Adjusting the lattice parameter c of W3MoTe4Se4 (Pm) by share of Te replaced by S

For W3MoTe4Se4 (Pm), the task is to locate the share of Te replaced by S that gives a lattice parameter c of 13.2660 Å, with a tolerance of 0.0500 Å. The runs are done with PET-OMat-S+D3(BJ) in UPET 0.3.1. We cannot choose the setting freely, because runs are possible only at 0, 25, 50, 75 and 100 %.

A first calculation at 75 % yields 12.8325 Å. That is too low, and a single run does not show which way to move, so a second run follows at 25 %. It gives 13.2816 Å. This result is close enough to the target of 13.2660 Å, and the search stops after two runs. Interpolating between the calculated points gives about 26.7 % as the setting for exactly 13.2660 Å.